### Which of the crystals that contain tellurium has the wanted minimum direct gap

The question here is which of 8 crystals that contain tellurium has a minimum direct gap of 0.319 eV, within 0.030 eV. The minimum direct gap is calculated with PBEsol+D3(BJ) in VASP, one candidate at a time. The structures used here are not relaxed with the same method. They were relaxed earlier with r2SCAN+D3(BJ). The table below gives the mean atomic mass of every candidate, which is known beforehand.

| candidate | structure | mean atomic mass (u) |
|---|---|---|
| Bi3SbTe6 | Pm | 151.4 |
| Ga5InTe6 | Cm | 102.4 |
| Al2Ga6Te3Se3S2 | Pm | 72.3 |
| In2TeSe | Pmn2_1 | 109.1 |
| Te2H16C11 | P-1 | 13.9 |
| Al2Ga6TeSe7 | P3m1 | 72.0 |
| Bi2Sb4Te9 | Cm | 136.9 |
| GaIn3Te4 | Pm | 115.6 |

In earlier results for crystals that contain tellurium, the minimum direct gap was mostly smaller when the mean atomic mass was higher. The next candidate is chosen with this in mind. The search begins with Te2H16C11, and the result is 0.671 eV. The value is too high, which points to a higher mean atomic mass. The next choice, Al2Ga6Te3Se3S2 at 72.3 u, yields 0.826 eV. Al2Ga6Te3Se3S2 moves the result away from the target, against what its mean atomic mass would suggest. The search continues with this in mind. Since the result exceeds the target, the next choice is Bi3SbTe6, whose mean atomic mass of 151.4 u is higher. It yields 0.309 eV. This crystal meets the target of 0.319 eV, and the search stops after three runs.